We look for the biaxial strain in its plane at which Pd2TeSeS2 (single layer) has a band gap of 2.317 eV, within 0.020 eV, using PBE0@PBE calculations in GPAW. The geometries come from an earlier relaxation with PBE. Calculations are available only at the following settings: -1, 0, +1 and +2 %.

Starting at -1 %, the run gives 2.749 eV. Starting at an extreme setting gave a value above the target. The remaining candidates therefore all lie on one side, and +1 % is tried next. The result is 2.461 eV. From the last two runs, a linear estimate gives about +2.0 %. The closest available setting, +2 %, yields 2.314 eV. The result is close enough to the target of 2.317 eV, and the search stops here.

All runs from this section are collected in the following table in the order they were carried out.

| strain (%) | band gap (eV) |
|---|---|
| -1 | 2.749 |
| 1 | 2.461 |
| 2 | 2.314 |